Among 16 crystals of three elements, we seek an effective electron mass of 0.138 mₑ, allowing a deviation of 0.020 mₑ. Calculations with PBEsol+D3 in SIESTA 5.4.2 proceed one candidate at a time. All structures enter these calculations after a prior relaxation with r2SCAN. Earlier calculations give the minimum direct gap of each candidate, as the following table lists.

\begin{tabular}{lrr}
\hline
candidate & structure & minimum direct gap (eV) \\
\hline
MgSnO2 & Pmmn & 1.81 \\
Cd5Te4Se & I-4m2 & 0.57 \\
MgZn3O4 & Pm & 1.25 \\
ZnSnO2 & Pmmn & 1.04 \\
Si3GeO8 & C2 & 4.86 \\
Zn5HgTe6 & Cm & 0.92 \\
SiCO4 & I4\_1md & 4.84 \\
Sr3Si2P4 & C2/c & 1.06 \\
SnSiO4 & P2 & 2.12 \\
MgZnO2 & Cm & 1.91 \\
SrPbO3 & P6\_3mc & 1.31 \\
Zn2SeS & P3m1 & 1.69 \\
Al2CdS4 & I-4 & 2.90 \\
Ga2AsP & Pmn2\_1 & 1.08 \\
Al2SiO5 & P-1 & 5.75 \\
Al2In3P5 & I-4m2 & 1.24 \\
\hline
\end{tabular}

Earlier calculations on crystals of three elements reveal a trend: the crystals with a larger minimum direct gap mostly show a larger effective electron mass as well. The search follows this trend.

For MgZnO2, our first candidate, the calculation yields 0.259 mₑ.

The value lies above the target. We therefore choose Zn5HgTe6, with a smaller minimum direct gap of 0.92 eV, and obtain 0.066 mₑ.

A straight line through the last two results puts the target at a minimum direct gap of about 1.29 eV. Among the remaining candidates, SrPbO3 comes nearest (1.31 eV), and it gives 0.388 mₑ.

A linear estimate from the last two results places the target near a minimum direct gap of 1.01 eV. We take ZnSnO2, the closest of those left at 1.04 eV, and obtain 0.158 mₑ.

The crystal therefore satisfies the condition, and the search stops here.